**Searching crystals of three elements for a target band gap**

To find a band gap of 1.41 eV within 0.20 eV among 13 crystals of three elements, the candidates are calculated one by one with HSE06 in VASP. The geometries had been optimized with PBEsol prior to the calculations reported here. The table below lists each candidate together with its mean atomic mass, which is known beforehand.

```
candidate     structure  mean atomic mass (u)
MgTiO3              R32                    24
HfPbO3             P4mm                    87
ZnHF       half-Heusler                    28
MgZn3S4            P3m1                    44
MgNi2Te3         P6_322                    87
CdSiN2              R3m                    42
MgTiO3             P4mm                    24
TiGeO4               C2                    31
AlIn2As3           P3m1                    80
ScBiO3               Cc                    60
Ca2MgS3            Immm                    33
Ag2GeS3              Cc                    64
LuYO3              Pnma                    62
```

For crystals of three elements, earlier results indicate that the mean atomic mass and the band gap mostly move in opposite directions: a higher mean atomic mass tends to accompany a smaller value of band gap. The choice of candidates follows this.

Starting with MgNi2Te3, the band gap is found to be 0.00 eV. This result is too low, so the next candidate has a lower mean atomic mass: Ag2GeS3, with 64 u. It gives 1.41 eV. This crystal matches the target 1.41 eV, so the search stops here after two runs.